This study searches among 11 crystals of space group P1 that contain oxygen for one with a Young's modulus of 78.6 GPa, to within 4.0 GPa, calculating candidates one by one with MACE-MPA-0+D3(BJ) in MACE 0.3.16. For each candidate, the formation energy has been computed before. The following table lists these values.

| candidate | formation energy (eV/atom) |
|---|---|
| TiSi2GeN4O2 | -1.483 |
| Ti2SiGeN4O2 | -1.485 |
| ZrHfTi6O16 | -3.306 |
| SiGe2PbN4O2 | -0.664 |
| CaAlGa3O7 | -2.540 |
| MgZn3Si2Ge2O12 | -2.243 |
| YScSiGeO7 | -3.111 |
| ZrTiSi2N4O2 | -1.779 |
| Zn2Ag4Si2S5O3 | -0.916 |
| AlGa5In2O12 | -2.134 |
| Ge2SnS4O2 | -0.763 |

Earlier results for crystals of space group P1 that contain oxygen show that those with a higher formation energy mostly have a lower Young's modulus. This trend guides the choice of the next candidate.

We begin with Zn2Ag4Si2S5O3, for which the calculation gives 42.8 GPa.

As the result falls short of the target, we turn to a crystal with a lower formation energy, namely Ti2SiGeN4O2 (-1.485 eV/atom), which yields 81.1 GPa.

This crystal meets the requirement, and the search is complete after two runs.